At what pressure does Al (fcc) have a volume per atom of 14.7 Å³, within 0.1 Å³? Calculations with PBE in VASP answer this. Of all possible settings, only 0, 3, 6, 9 and 12 GPa are covered by calculations.

Starting at 0 GPa yields 16.5 Å³. Given that pressure lowers the volume per atom, and that the present result is too high, the search continues with 6 GPa. The value there is 15.4 Å³.

On a straight line through the previous two results the target falls at about 9.8 GPa. Running at 9 GPa, the nearest setting, gives 15.0 Å³. A straight line through the last two runs reaches the target at about 11.3 GPa. The nearest available setting is 12 GPa, which gives 14.7 Å³. With that, the result lies within the tolerance, and the search stops after four runs.